The lattice parameter c of TaNi2 (I4/mmm) is to be brought to 7.8255 Å, within 0.0060 Å, by choosing the pressure. Calculations use PET-MAD-S 1.6 in UPET. Only the settings 0, 5, 10 and 15 GPa are available for calculation.

The search starts at 10 GPa, which gives 7.7828 Å. The search has so far given a value that is too low. We used the fact that pressure usually shortens the lattice parameters to choose the next setting. That setting is 5 GPa. The result is 7.8234 Å. This result matches the target of 7.8255 Å within the tolerance. The search ends here, after two runs.